Calculations with PBEsol in Quantum ESPRESSO are used to find the biaxial strain in the (001) plane at which the density of HfGeO4 (I4_1/a) equals 8.614 g/cm³ to within 0.020 g/cm³. The available settings are limited to -1.2, 0, +1.2 and +2.4 %, and no runs are possible in between.

Run 1 at 0 %: 8.488 g/cm³. Status: the value is too low. It is known that stretching a crystal usually lowers its density. Setting -1.2 % lies on the side this indicates, and its result is 8.608 g/cm³. That meets the target of 8.614 g/cm³ within the set tolerance, so no further runs are needed.